Biaxial strain in the (001) plane that gives Na4Br3Cl (Pm-3m) the wanted volume per atom

This run series determines the biaxial strain in the (001) plane at which the volume per atom of Na4Br3Cl (Pm-3m) reaches 24.6 Å³, within 0.1 Å³. Each run is an r2SCAN calculation in VASP. Runs are possible only at the following settings: -1, 0, +1 and +2 %.

At 0 %, the first run gives 25.1 Å³. The value so far is too high. Since stretching a crystal usually gives it more volume, the next setting is taken from the side this points to. That setting is -1 %. It gives 24.6 Å³. The run at -1 % gives 24.6 Å³. This meets the target of 24.6 Å³. The search took two runs.